Step by step: matching a target volume per atom among crystals of space group P3m1

Our goal is a crystal with a volume per atom of 22.3 Å³, within 0.7 Å³, chosen from 9 crystals of space group P3m1. The calculations use PBEsol+U in Quantum ESPRESSO, and we run them for one candidate at a time.

Before we start, it helps to look at the known mean atomic mass of each candidate, listed below.

```
candidate  mean atomic mass (u)
MgZnSeS                    50.2
ZnHgSe2                   106.0
BaTiO3                     46.6
BaTiTe3                   113.6
HgZnTe2                   130.3
MgZnO2                     30.4
BaTiSe3                    84.4
ZnHgS2                     82.5
Zn2BeSeS2                  47.1
```

Among crystals of space group P3m1, a higher mean atomic mass mostly goes together with a larger volume per atom, as earlier results show. This gives us a useful hint for choosing the next candidate. First we take BaTiSe3, for which the volume per atom is 26.4 Å³. To bring the value down, a crystal with a lower mean atomic mass is needed. MgZnSeS, with a mean atomic mass of 50.2 u, gives 22.5 Å³. This falls within the tolerance, so the search is complete after two runs, and this crystal is our answer.